### Control of the electron affinity of AlN (wurtzite) by way of the thickness of a film with (10-10) faces

For AlN (wurtzite), the electron affinity is to be brought to 3.097 eV, within 0.009 eV, by varying the thickness of a film with (10-10) faces. Calculations with PBE in Quantum ESPRESSO supply the values. Only the settings 5.4, 8.1, 10.8 and 13.5 Å can be computed.

A first calculation at 10.8 Å yields 3.011 eV.
The result lies below the target. To learn which way to move, a second run is made at 8.1 Å. It gives 3.096 eV.
This is within the tolerance, and the search ends.